### The lattice parameter a of Ta3W2C5 (R-3m) as a function of pressure

The question here: at what pressure does the lattice parameter a of Ta3W2C5 (R-3m) reach 3.116 Å, within 0.001 Å? We answer it with MACE-MPA-0 calculations in MACE 0.3.16. In this set of calculations, runs are possible at 0, 2, 4 and 6 GPa and nowhere in between.

A first run at 0 GPa comes out at 3.128 Å. The current value is too high. From physics, pressure usually shortens the lattice parameters, so the search moves on to 2 GPa. The result is 3.123 Å. A linear estimate from the last two points puts the target near 4.8 GPa, so we run at 4 GPa, the closest setting, and get 3.118 Å. Right direction, too small a step. Going on to 6 GPa gives 3.113 Å. The results for the neighbouring settings 4 GPa and 6 GPa bracket 3.116 Å, but both fall outside the tolerance. The nearest is 4 GPa, at 3.118 Å. If we interpolate in a straight line, the target sits at about 4.8 GPa.